### Screening crystals of space group C2/m that contain oxygen by shear modulus

Here is the search for a shear modulus of 21.23 GPa, within 2.00 GPa, among 15 crystals of space group C2/m that contain oxygen. Each candidate was calculated in turn with MACE-MPA-0 in MACE 0.3.16. For each candidate, the formation energy is known from previous calculations:

```
candidate   formation energy (eV/atom)
LuScO3                          −3.695
Sc2Ga2SiO8                      −2.804
ZnAg2SnO4                       −1.158
Sr2NbRuO6                       −2.516
Ba2Cu2O3                        −1.770
Mg2ZnCd3O6                      −1.716
HfRuPb2O6                       −1.919
Mg4HfSnO8                       −2.785
Zr2TiSiO8                       −3.125
ZnCd2O3                         −1.212
MgCd6O7                         −1.366
Sc4GeO8                         −3.172
MgTiCu2O4                       −2.122
Cd2Ag3BiO6                      −0.835
GdGa3O6                         −2.354
```

Among crystals of space group C2/m that contain oxygen, a higher formation energy has mostly gone with a lower shear modulus in earlier results. That steered which candidate I picked next.

First up was MgCd6O7, with a result of 46.52 GPa. To bring the value down, I chose ZnAg2SnO4, with a higher formation energy of −1.158 eV/atom, and it gave 34.26 GPa. A linear estimate from the last two results gives a formation energy of about −0.937 eV/atom. The nearest candidate still left was Cd2Ag3BiO6 (−0.835 eV/atom), which gave 22.40 GPa. That puts it within the tolerance, so I stopped the search with this crystal.